Our task is to find the biaxial strain in the (010) plane at which Ga2O3 (C2/m) has a minimum direct gap of 2.332 eV, within 0.008 eV. We shall do this by running PBEsol calculations in Quantum ESPRESSO 7.5. You cannot pick any setting you like, though. A run can be carried out at -3, -2, -1 and 0 % only.

Starting at 0 %, we obtain 2.263 eV. Our first run sat at one end of the range of settings, and the value it gave was too low. The only way forward is towards the other end, so we try -2 % next and obtain 2.393 eV. A linear estimate from the last two runs points to about -1.1 %. The nearest setting we can use is -1 %, and it gives 2.337 eV. This is near enough to 2.332 eV, so we stop after three runs.

For reference, here are all of the runs from this example, in the order we made them.

| strain (%) | minimum direct gap (eV) |
|---|---|
| 0 | 2.263 |
| -2 | 2.393 |
| -1 | 2.337 |